Calculations with VASP at the PBEsol level are used to find the biaxial strain in the (100) plane at which WMo (Cmmm) has a minimum optical phonon frequency of 147.4 cm⁻¹ ± 0.5 cm⁻¹. No runs are provided outside the set -2, -1, 0, +1 and +2 %.

The first run, at +2 %, gives 138.5 cm⁻¹. 0 % is run second. The first run used an extreme setting and gave too low a value, which leaves only settings on one side. The value for 0 % is 143.5 cm⁻¹.

A linear estimate based on the last two runs gives −1.6 %. The closest available setting is −2 %. It yields 147.5 cm⁻¹. The result matches 147.4 cm⁻¹ within the tolerance. The search ends after three runs.